The question for this entry: at which strain along [001] under uniaxial stress does the transverse strain of RuO2 (rutile) reach 0.18 %, within 0.03 %? We answer it with r2SCAN calculations in the unnamed code. Calculations can be done at -1, -0.5, +0.5 and +1 %, and at no other setting.

We start at -1 % and get 0.36 %.
The current result is too high. It helps to recall that a crystal that is stretched in one direction usually shrinks across it. Following that, we moved to -0.5 %, with a result of 0.18 %.
This is close enough to the target of 0.18 %, and the search stops after two runs.